Here, 10 crystals that contain oxygen are candidates, and the task is to find one whose effective hole mass is 1.65 mₑ, within 0.08 mₑ. Effective hole mass is calculated for each in turn with PBE+D4 in VASP 6.6.1. Before these calculations, all structures were relaxed with PBE.

Each candidate's minimum direct gap, known from earlier calculations, is given in the following table.

| candidate | structure | minimum direct gap (eV) |
|---|---|---|
| AlGaIn2O6 | P-6m2 | 1.956 |
| AlGaIn2O6 | R3 | 1.995 |
| ZnO | P6_3mc | 0.656 |
| CaZnCd2O4 | Pm | 0.727 |
| Cd4B3SbO10 | Cm | 2.683 |
| MgO | P6_3mc | 3.453 |
| MgZnCd2O4 | Pm | 0.538 |
| MgSiO3 | C2/m | 4.731 |
| Na6IBrO2 | P4/mmm | 1.903 |
| Zn6Al3GaO12 | Cm | 1.455 |

Guiding the choice here is a trend from earlier results for crystals that contain oxygen, in which a larger minimum direct gap mostly comes with a larger effective hole mass.

First, Zn6Al3GaO12 is calculated, giving 1.17 mₑ. Too low. Next comes AlGaIn2O6 (R3), whose minimum direct gap is larger at 1.995 eV, and it gives 1.67 mₑ. That value lies within the tolerance, and the search among crystals ends here after two runs.